**Which share of Ge replaced by Sn gives SiGe3S8 (C2) the wanted formation energy**

This search looks for the share of Ge replaced by Sn at which the formation energy of SiGe3S8 (C2) comes to -0.349 eV/atom, within 0.001 eV/atom, using PBE in GPAW. Only the settings 0, 33.3, 66.7 and 100 % are available for runs.

The first run, at 66.7 %, gives -0.368 eV/atom. Too low, and with only one run the right direction is unclear, so we probe 0 %, which returns -0.344 eV/atom. Since the runs at 0 % and 66.7 % bracket the target, we try 33.3 % in between and obtain -0.349 eV/atom. This value falls within the tolerance, and the search concludes.